# Selecting among point defects in crystals that contain aluminium by substitution energy

This section looks for one among 9 point defects in crystals that contain aluminium with a substitution energy of 1.99 eV, within 0.10 eV. Candidates are calculated one at a time with PET-OMat-S+D3(BJ) in UPET.

Earlier calculations give the change in volume per atom for every candidate. They are listed below.

```
candidate    crystal structure                                                              defect  change in volume (%)
Al3GaO6                     R3                                          Si-doped, cell of 40 atoms                 -2.09
Al2In3As5                   Cm                                           P-doped, cell of 30 atoms                 -0.78
Al2InAs3                  P3m1  Mg-doped, −1% biaxial strain in the (0001) plane, cell of 24 atoms                  0.73
AlInS3                     R3c                                           P-doped, cell of 30 atoms                  0.63
AlIn5Sb2P4                P3m1                                          Sn-doped, cell of 36 atoms                 -0.39
Al2Se3                      Cc                                          As-doped, cell of 30 atoms                 -0.10
Al5In2As4P3                R3m                                          Sn-doped, cell of 42 atoms                  1.94
Al5GaN6                   P31m                                           C-doped, cell of 36 atoms                  1.24
AlIn3O6                     R3                                          Cd-doped, cell of 40 atoms                  0.43
```

For point defects in crystals that contain aluminium, a larger change in volume per atom mostly goes with a higher substitution energy. The search uses this as a guide.

Si-doped Al3GaO6 is the first candidate. Its substitution energy is -0.48 eV. This falls short of the target. The next crystal, As-doped Al2Se3, has a larger change in volume per atom of -0.10 %. Its result is 1.93 eV. That matches the target. No further crystal needs to be checked.